Which of the crystals of space group I-42d has the wanted elastic constant C33?

The goal is an elastic constant C33 of 183 GPa, within 5 GPa. The candidates are 12 crystals of space group I-42d. We calculate them one after the other with r2SCAN, using VASP 6.6.1.

The table below shows the volume per atom for each candidate. These values come from earlier calculations.

```
candidate  volume per atom (Å³)
CuSbN2                     13.3
MgGeAs2                    24.6
AlAgTe2                    30.7
Cd2TeS                     30.0
Hg2TeS                     30.5
GaAgSe2                    24.9
GaAuTe2                    30.0
CdPbP2                     27.1
CdSnAs2                    28.4
Ga2SiSe                    23.2
CdGeN2                     13.1
TiCdN2                     14.0
```

Among crystals of space group I-42d, the elastic constant C33 is mostly lower where the volume per atom is larger. This is known from earlier results. We choose candidates with it in mind.

The first candidate is Ga2SiSe. The calculation gives 104 GPa.

The result is too low, so we go to a smaller volume per atom. The next candidate is CuSbN2 (volume per atom 13.3 Å³). We get 201 GPa.

We draw a straight line through the last two results. It points to a volume per atom of about 15.1 Å³. The closest remaining crystal is TiCdN2 (14.0 Å³). Its result is 181 GPa.

The search ends here, after three runs. This is the crystal we looked for.